The question is at which biaxial strain in its plane the band gap of BN (single layer) reaches 4.49 eV, within 0.01 eV. I answered it with PBE calculations in CP2K. Runs are restricted to the following settings: 0, +0.8, +1.6 and +2.4 %.

I started at 0 %, which gives 4.67 eV. The opening run was at the limit of the settings and gave too high a value. All other settings are therefore on the same side, and +0.8 % came next. It returned 4.61 eV. A linear estimate from the last two points puts the target near +2.40 %. The closest setting that can be run is +2.4 %, and it gives 4.49 eV. With this result inside the tolerance, the search is complete after three runs.

All runs mentioned so far are collected below in the order they were run.

| strain (%) | band gap (eV) |
|---|---|
| 0 | 4.67 |
| 0.8 | 4.61 |
| 2.4 | 4.49 |